Our goal is an elastic constant C33 of 96.50 GPa, within 7.00 GPa, among 15 crystals that contain aluminium. We compute the elastic constant C33 of one candidate after another with SevenNet-0 in SevenNet 0.13.0.

The table lists the formation energy of every candidate, taken from earlier calculations.

| candidate | formation energy (eV/atom) |
|---|---|
| AlGaCdSe4 (I-4) | -0.729 |
| Y4AlN5 (I4/mmm) | -1.482 |
| Al6NiCuPt2 (P3m1) | -0.730 |
| Mg4ScAlO7 (P6_3/mmc) | -2.920 |
| Al6AsP5 (P3m1) | -0.619 |
| Zn2AlIn3O8 (R-3m) | -1.775 |
| LuAl2BiO6 (P4/mmm) | -2.608 |
| YAlN2 (P3m1) | -1.247 |
| Al3CoNiPt (P4mm) | -0.758 |
| YAlO3 (R-3) | -3.201 |
| CaAlAsO (P6_3mc) | -1.812 |
| AlCuO2 (P3m1) | -1.661 |
| Al3Ga2BiAs4 (R3m) | -0.334 |
| Al7Sb2As2P3 (R3m) | -0.428 |
| LuSc2AlO6 (R3) | -3.417 |

Earlier results on crystals that contain aluminium point to a trend: where the formation energy is higher, the elastic constant C33 is mostly lower. This trend guides the choice. Our first choice, YAlO3, yields 268.07 GPa. That is too high, so we turn to a crystal with a higher formation energy: YAlN2, with -1.247 eV/atom. It gives 188.22 GPa. Since the value lies above the target, we move to a higher formation energy and take Al3Ga2BiAs4, at -0.334 eV/atom. It yields 97.86 GPa. This is the crystal we are looking for, so the search stops here.